The question addressed is which of 12 crystals of space group P6_3/mmc has a density of 7.656 g/cm³, within 0.400 g/cm³. The density is calculated one candidate at a time with PBE+D3(BJ) in the unnamed code.

Known values of the mean atomic mass are available for every candidate, as listed here.

\begin{tabular}{lr}
\hline
candidate & mean atomic mass (u) \\
\hline
MoS2 & 53.36 \\
MoTe2 & 117.05 \\
BN & 12.41 \\
Rh & 102.91 \\
Cd & 112.41 \\
Cr2AlC & 35.75 \\
Hg & 200.59 \\
MoSe2 & 84.63 \\
Si & 28.09 \\
Fe & 55.84 \\
Mg & 24.30 \\
La & 138.91 \\
\hline
\end{tabular}

For crystals of space group P6_3/mmc, it is known from earlier results that a higher mean atomic mass mostly goes with a higher density. Candidates are chosen with this in mind. A first calculation was made for Cr2AlC, giving 5.506 g/cm³. To bring the result up, a candidate with a higher mean atomic mass is needed. The next calculation is for Fe, with a mean atomic mass of 55.84 u, and gives 7.927 g/cm³. The target of 7.656 g/cm³ is met by this crystal, so the search is ended here.